# Finding the number of layers at which MoSe2 (P6_3/mmc) reaches a set ionisation energy

Which number of layers brings the ionisation energy of MoSe2 (P6_3/mmc) to 5.424 eV, within 0.020 eV? Calculations with rVV10, done in VASP 6.6.1, settle this. Before these calculations, the structures had been relaxed with PBE+D3(BJ). Calculations can be done at 1, 2, 3 and 5 layers and at no other setting.

Start at 2 layers. The run gives 5.148 eV. Too low. With one run, the way to go is unclear. The second run, at 3 layers, gives 5.067 eV. This moved away from the target. Going the other way, to 1 layer, gives 5.410 eV. The target 5.424 eV is met within the tolerance. The search ends here.